To find the biaxial strain in the (0001) plane for which the minimum optical phonon frequency of Si (R-3) is 135.3 cm⁻¹ (within 0.4 cm⁻¹), I ran a series of SCC-DFTB calculations in DFTB+. Only -1, -0.5, 0, +0.5 and +1 % can be used as settings.

The first run, at 0 %, gives 133.6 cm⁻¹.
The value is too low. Since one run alone does not indicate the direction, I tried -1 % next and obtained 129.3 cm⁻¹.
A linear estimate from the last two points gives about +0.40 %, so I chose the nearest available setting, +0.5 %. This yields 135.2 cm⁻¹.
That is close enough to the target of 135.3 cm⁻¹, and no further runs were needed.

Below, each run mentioned in the text appears in the order in which I performed it.

```
strain (%)	min. optical phonon at Γ (cm⁻¹)
0	133.6
-1	129.3
0.5	135.2
```